Mean nearest-neighbour distance of Li2MgPb (P6_3/mmc) as a function of biaxial strain in the (10-10) plane

Problem: find the biaxial strain in the (10-10) plane at which the mean nearest-neighbour distance of Li2MgPb (P6_3/mmc) reaches 2.866 Å within 0.004 Å. The mean nearest-neighbour distance is calculated with SevenNet-0 in SevenNet. Only the settings -2.4, -1.2, 0, +1.2 and +2.4 % can be computed.

The search begins at 0 %, where the value obtained is 2.845 Å.

Present result: too low. Relevant relation: stretching a crystal usually moves its atoms apart. Next setting: +2.4 %. Result at +2.4 %: 2.881 Å.

The linear estimate based on the last two runs is +1.4 %. At +1.2 %, the nearest setting available, the result is 2.866 Å.

The deviation from 2.866 Å is within the tolerance. The search is complete after three runs.